The Poisson's ratio of CsCl (CsCl type) is to be brought to 0.273 (tolerance 0.002) by varying the pressure. Each run uses PBEsol in Quantum ESPRESSO. Only the following settings are open for runs: 0, 1.5, 3, 4.5 and 6 GPa.

First run at 0 GPa: 0.255.

The starting setting was the end of the available range, and its value was too low. The search can move in one direction only. Next: 1.5 GPa, giving 0.265.

A linear estimate gives about 2.7 GPa. Run at 3 GPa, nearest possible: 0.274.

The run at 3 GPa gives 0.274, which meets the target. Runs made: three runs.